### Surface energy across films that contain molybdenum: search for a target value

The task was to identify, among 8 films that contain molybdenum, a crystal with a surface energy of 2.4 J/m² ± 0.1 J/m². I calculated candidates one by one using PBEsol in Quantum ESPRESSO 7.5. From earlier calculations I already have the mean nearest-neighbour distance for every candidate, as shown in the following table.

```
candidate      crystal structure    film  mean nearest-neighbour distance (Å)
Ta2W2Mo3(110)               C2/m   4.4 Å                                2.511
NbMoN2(11-20)              P-6m2   5.9 Å                                2.064
MoB2(11-20)               P6/mmm   7.5 Å                                1.935
W2MoN3(11-20)              P-6m2   5.7 Å                                2.078
HfMoSi(010)                 Pnma   6.9 Å                                2.554
TiMo3N2(010)                Imm2   4.2 Å                                2.072
RuMoSi(110)         half-Heusler  10.2 Å                                2.430
HfMoN2(11-20)              P-6m2   8.8 Å                                2.105
```

For films that contain molybdenum, earlier results show that a larger mean nearest-neighbour distance mostly goes with a higher surface energy, and I choose the next candidate on that basis. My first calculation was for W2MoN3(11-20). It gave 2.1 J/m². The result is below the target. Next came HfMoN2(11-20), with a larger mean nearest-neighbour distance of 2.105 Å, which gave 2.4 J/m². For HfMoN2(11-20) I obtained 2.4 J/m², which meets the target. In total I needed two runs.